The objective was a lattice parameter c of 13.7264 Å (tolerance 0.0200 Å) for MgTiO3 (R-3), adjusted through the pressure. Runs were done in UPET 0.3.1 with PET-MAD-S 1.6. Only the settings 0, 2.5, 5 and 10 GPa were available for runs.

The first run, at 0 GPa, gave 13.8831 Å. It was known that pressure usually shortens the lattice parameters. As the current value was too high, the search moved to 5 GPa, which gave 13.7187 Å. The tolerance was met, and the search ended here. An interpolation between the runs put exactly 13.7264 Å at approximately 4.77 GPa.